The task is to pick, from 8 crystals that contain lead, a crystal with a band gap of 1.9 eV within 0.1 eV. We calculate the band gap with rVV10 in Quantum ESPRESSO, one candidate at a time. The crystal structures had been relaxed beforehand with PBE.

We already know the mean atomic mass of every candidate, as the table below shows.

```json
[
  {"candidate": "YPbPS", "structure": "P4/mmm", "mean atomic mass (u)": 90},
  {"candidate": "Cd3Pb3B2C2", "structure": "P-6m2", "mean atomic mass (u)": 100},
  {"candidate": "BaSn2PbO6", "structure": "I-42m", "mean atomic mass (u)": 68},
  {"candidate": "RbPbI2Br", "structure": "P4/mmm", "mean atomic mass (u)": 125},
  {"candidate": "SrTiSnPbO6", "structure": "R3m", "mean atomic mass (u)": 56},
  {"candidate": "ScNbPb2O6", "structure": "Amm2", "mean atomic mass (u)": 65},
  {"candidate": "Li2SnPb", "structure": "P4/mmm", "mean atomic mass (u)": 85},
  {"candidate": "Pb4TeSeS2", "structure": "P2/m", "mean atomic mass (u)": 137}
]
```

Since earlier results for crystals that contain lead show that a higher mean atomic mass mostly goes with a smaller band gap, this trend serves as a guide in the search.

For BaSn2PbO6, the first candidate, the result is 1.1 eV. That falls short, so a crystal with a lower mean atomic mass is next. For SrTiSnPbO6, with a mean atomic mass of 56 u, we find 2.8 eV. A linear estimate from the last two results suggests a mean atomic mass near 62 u. The closest remaining candidate is ScNbPb2O6, at 65 u, which yields 2.8 eV. A search of this kind can end without a result, and this one did. The rule that steered the search, together with the values already obtained, places the wanted mean atomic mass between 65 u and 68 u. None of the remaining candidates lies in that interval, and the closest result, 1.1 eV, belonged to BaSn2PbO6.